### Which of the crystals of space group P-43m has the wanted mean nearest-neighbour distance?

Among 8 crystals of space group P-43m, we want one whose mean nearest-neighbour distance is 2.468 Å, within 0.020 Å. The mean nearest-neighbour distance comes from LDA calculations in the unnamed code, one crystal at a time.

We already know the mean atomic mass of all candidates. The table gives it.

| candidate | mean atomic mass (u) |
|---|---|
| Zn3CdTe4 | 102 |
| Ga4PN3 | 44 |
| In4SbAs3 | 101 |
| In4As3P | 89 |
| Al4PN3 | 23 |
| In4PN3 | 67 |
| In4SbP3 | 84 |
| Ga3InAs4 | 78 |

Which candidate comes next? For crystals of space group P-43m, earlier results help. A higher mean atomic mass there mostly means a larger mean nearest-neighbour distance. Candidate 1 is In4SbP3. We get a mean nearest-neighbour distance of 2.573 Å. This is too high. So we pick a crystal with a lower mean atomic mass: Ga3InAs4, with 78 u. It gives 2.458 Å. The search ends here, after two runs. This is the crystal we looked for.